# A target minimum direct gap among crystals of space group I-42d

We want a crystal with a minimum direct gap of 3.95 eV, to within 0.10 eV, from a list of 8 crystals of space group I-42d. The calculations, with r2SCAN in VASP, go one candidate at a time. These calculations start from structures that had already been relaxed, using PBE rather than the method applied here. The mean atomic mass needs no new calculation, since it is known for every candidate. Here it is.

| candidate | mean atomic mass (u) |
|---|---|
| CdCl2 | 61 |
| MgCl2 | 32 |
| MnCdSe2 | 81 |
| MnCdS2 | 58 |
| LiPN2 | 16 |
| MnCdTe2 | 106 |
| HgCl2 | 90 |
| InCuTe2 | 108 |

Previous results for crystals of space group I-42d point to a pattern. Those with a higher mean atomic mass tend to have a smaller minimum direct gap, and this pattern steers the search. For MgCl2, tried first, the minimum direct gap is 6.19 eV. The last result lies above the target, which calls for a higher mean atomic mass. The candidate CdCl2, at 61 u, yields 3.89 eV. That result lies within the tolerance, which makes this crystal the one being sought. The search ends after two runs.